## Finding the biaxial strain in the (0001) plane at which Al4InN5 (R-3m) reaches a target birefringence

We look for the biaxial strain in the (0001) plane that brings the birefringence of Al4InN5 (R-3m) to 0.0877 (tolerance 0.0020), using PBEsol in VASP. Runs are possible only at -2.25, -1.5, -0.75 and 0 %.

A run at 0 % opens the search with 0.0590. The opening run takes an extreme setting. Its value comes out too low, so only the settings on one side stay in play. Next is −0.75 %, which gives 0.0735. The last two runs, joined by a straight line, point to about −1.48 %. The next run, at −1.5 %, the nearest available setting, gives 0.0884. With this result inside the tolerance, the search ends. It takes three runs in all.

The table below lists all runs in the order in which they were made.

| strain (%) | birefringence, extraordinary less ordinary index |
|---|---|
| 0 | 0.0590 |
| −0.75 | 0.0735 |
| −1.5 | 0.0884 |